The task is to find the strain along [111] under uniaxial stress at which Sc3SnB (Pm-3m) has a uniaxial stress of 1.666 GPa, within 0.300 GPa, using PET-OMat-S in UPET. Calculations are available only at the following settings: -2, -1, +1 and +2 %.

The first run, at −2 %, gives −2.985 GPa. The value so far is too low. Since more stretching needs more tensile stress, the next run uses −1 %, which gives −1.483 GPa. By a linear estimate, the target lies at about +1.1 %. The next run uses the nearest available setting, +1 %, and gives 1.471 GPa. With this value inside the tolerance, the search is complete after three runs.